The question is which of 9 crystals that contain aluminium has a minimum direct gap of 1.08 eV. A tolerance of 0.07 eV is allowed. Each candidate is calculated one at a time with r2SCAN+D3(BJ) in VASP. Before these calculations, the structures had been relaxed with LDA. For every candidate, the mean atomic mass is already known. It is listed below.

| candidate | structure | mean atomic mass (u) |
|---|---|---|
| AlIn6Sb7 | I-4m2 | 112.02 |
| AlIn6P7 | I-4m2 | 66.62 |
| Ga3AlN4 | Cm | 36.52 |
| Al3GaAsP3 | R3m | 39.81 |
| AlGa3P4 | Cm | 45.01 |
| AlIn6As7 | I-4m2 | 88.60 |
| Ga3AlAs4 | Cm | 66.98 |
| AlGa3SbAs3 | Pmm2 | 72.83 |
| AlGa3Sb4 | Cm | 90.40 |

For crystals that contain aluminium, mean atomic masses and minimum direct gaps mostly move in opposite directions in earlier results. So a higher mean atomic mass points to a smaller minimum direct gap. The choice follows this rule.

1. AlIn6P7 is calculated first. Its minimum direct gap is 1.53 eV.
2. Too high. The next candidate needs a higher mean atomic mass. We take AlGa3SbAs3, at 72.83 u. The result is 0.98 eV.
3. The last two results define a straight line. It reaches the target at a mean atomic mass of roughly 71.70 u. The nearest candidate left is Ga3AlAs4, at 66.98 u, which gives 1.23 eV.

Result: no crystal found. According to the rule that guided the search, the mean atomic mass should fall between 66.98 u and 72.83 u. The untried candidates all lie outside this range. The nearest value came from AlGa3SbAs3, with 0.98 eV. In total, three runs were made.